## Screening crystals of space group Cm for a wanted Young's modulus

We have 10 crystals of space group Cm and want the one whose Young's modulus is 105 GPa, within 6 GPa. Each candidate gets its own MACE-MPA-0 calculation in MACE 0.3.16, one after another. The earlier calculations give us the volume per atom of every candidate, as the table shows:

```
candidate       volume per atom (Å³)
HfSn3Se2S6                     24.96
Mg2ZnCd3Te2Se4                 30.11
Zr3Hf3N4O6                     14.42
Mg5MnTe4Se2                    31.73
TiAlIn2SbAs3                   28.23
Al2InSb2As                     29.34
FePdB                          10.62
Al3Cu4AgPt2                    15.09
Zn2InAgSe4                     26.32
Y2SiGeO7                       13.98
```

For crystals of space group Cm, earlier results show that the volume per atom and the Young's modulus mostly move in opposite directions, with a larger volume per atom going along with a lower Young's modulus, and that guides the search.

Beginning with Y2SiGeO7, we get a Young's modulus of 133 GPa. We're above the target, so we pick Zr3Hf3N4O6, whose volume per atom of 14.42 Å³ is larger. That gives 199 GPa. That went the wrong way: Zr3Hf3N4O6 takes us further from the target, which shows the volume per atom alone doesn't decide it. We keep going. We're above the target, so we pick Zn2InAgSe4, whose volume per atom of 26.32 Å³ is larger. That gives 45 GPa. We're below the target, so we pick Al3Cu4AgPt2, whose volume per atom of 15.09 Å³ is smaller. That gives 107 GPa. So this is the crystal we were looking for.